**Picking one of the crystals of space group Cm by its effective electron mass**

The search covers 11 crystals of space group Cm, looking for an effective electron mass of 0.191 mₑ within 0.020 mₑ. I calculated the effective electron mass for one candidate at a time, with rev-vdW-DF2 in VASP.

From earlier calculations, the band gap of each candidate is already known:

| candidate | band gap (eV) |
|---|---|
| MgZn2SnO4 | 1.0 |
| Mo4Se7S | 0.8 |
| Ga4TeSe2S | 0.4 |
| Bi3SbS8 | 1.0 |
| Bi5SbTe8S | 0.4 |
| AlIn7Se8 | 0.4 |
| HfSn2SeS5 | 0.4 |
| GePb7O8 | 1.1 |
| GaSb3Te2S4 | 0.5 |
| BiSbSe2S | 0.4 |
| BiSb3S6 | 0.7 |

A helpful pattern from earlier work on crystals of space group Cm is that those with a larger band gap mostly have a larger effective electron mass. We can use that to decide which candidate to try.

Starting with BiSb3S6, the calculated effective electron mass is 0.238 mₑ. This is more than the target, which points toward a smaller band gap. GaSb3Te2S4, with 0.5 eV, gives 0.269 mₑ. This time the rule of thumb failed: GaSb3Te2S4 ended up further from the target. Clearly there is more to it than the band gap, but the search continues. To bring the value down, the next candidate needed a smaller band gap, so I took Ga4TeSe2S (0.4 eV), which gave 0.180 mₑ. That is close enough to 0.191 mₑ, so the search stops with this crystal.